## Value of the pressure for a chosen lattice parameter c in ScInO3 (P6_3/mmc)

The lattice parameter c of ScInO3 (P6_3/mmc) should reach 12.03 Å, within 0.01 Å. The pressure needed for this is found from PBEsol calculations in VASP. Calculations are available only at the following settings: 0, 1.5, 3, 4.5 and 6 GPa.

At 0 GPa, the first run yields 12.24 Å. The value so far is too high. Since pressure usually shortens the lattice parameters, the next run uses 1.5 GPa, which gives 12.18 Å. The direction was right and the distance too short. At 3 GPa, the value is 12.13 Å. A linear estimate from the last two runs points to about 6.0 GPa. The closest setting available is 6 GPa, which gives 12.03 Å. The value falls inside the tolerance around the target, 12.03 Å, and the search ends.